Finding a crystal with the right formation energy among crystals of space group P-6m2

We have 9 crystals of space group P-6m2, and we want the one whose formation energy comes to −0.3410 eV/atom, give or take 0.0700 eV/atom. Each candidate gets its own PET-OMAD-S calculation in UPET.

Here is the mean nearest-neighbour distance for each candidate, known from earlier calculations:

```
candidate  mean nearest-neighbour distance (Å)
PdIr                                    2.6957
GaIr2Sn                                 2.5907
ZrGeN2                                  2.2720
HfTaCu2                                 2.7672
TiNb2N3                                 2.1808
BaSrZr2S6                               2.7002
TiTaCu2                                 2.7224
ZrTaCu2                                 2.7665
TaNb5C6                                 2.2530
```

To choose the next candidate, we lean on earlier results for crystals of space group P-6m2, which show that those with a larger mean nearest-neighbour distance mostly have a higher formation energy.

Our first choice is ZrTaCu2, and we get 0.2261 eV/atom. The result exceeds the target, so a smaller mean nearest-neighbour distance is needed. PdIr has 2.6957 Å and gives 0.0689 eV/atom. The result exceeds the target. The next choice, GaIr2Sn, has a smaller mean nearest-neighbour distance of 2.5907 Å and gives −0.1683 eV/atom. Too high. ZrGeN2, whose mean nearest-neighbour distance is 2.2720 Å, is smaller in mean nearest-neighbour distance and gives −0.5207 eV/atom. Let's take stock after four runs. Going by the results so far and the rule we used to steer the search, the crystal we want should have a mean nearest-neighbour distance between 2.2720 Å and 2.5907 Å. None of the candidates we haven't tried yet falls in that window, so the search ends here without a match. The closest we got was GaIr2Sn, at −0.1683 eV/atom.